Selecting a crystal from crystals of space group C2/m by its maximum zone-centre phonon frequency without LO shift

The aim is to find, among 11 crystals of space group C2/m, a crystal with a maximum zone-centre phonon frequency without LO shift of 340.5 cm⁻¹, accepted within 6.0 cm⁻¹. Each candidate is calculated separately with PBE+D3(BJ), using the unnamed code. The following table gives the mean nearest-neighbour distance of the candidates, as obtained in earlier calculations.

\begin{tabular}{lr}
\hline
candidate & mean nearest-neighbour distance (Å) \\
\hline
HfPt3S8 & 2.410 \\
As2Se3 & 2.534 \\
MgZnCl4 & 2.480 \\
Sb4Te3S3 & 2.770 \\
HfPt3Se8 & 2.539 \\
BiSbSe3 & 2.844 \\
HfTaSe4 & 2.613 \\
As2S3 & 2.382 \\
HfPt3Te8 & 2.727 \\
Sn3Se4S2 & 2.649 \\
CaMgCl4 & 2.552 \\
\hline
\end{tabular}

In earlier results for crystals of space group C2/m, the maximum zone-centre phonon frequency without LO shift mostly falls as the mean nearest-neighbour distance rises, so that a larger mean nearest-neighbour distance goes with a lower maximum zone-centre phonon frequency without LO shift. The candidates are chosen accordingly.

1. The first crystal to be calculated is CaMgCl4, and the result is 314.0 cm⁻¹.
2. To bring the value up, the next candidate should have a smaller mean nearest-neighbour distance. The choice is MgZnCl4, at 2.480 Å, which gives 324.7 cm⁻¹.
3. The last result falls short of the target, so HfPt3S8 is calculated next, with a smaller mean nearest-neighbour distance of 2.410 Å. It gives 340.8 cm⁻¹.

The search is complete after three runs, because this crystal matches the target within the tolerance.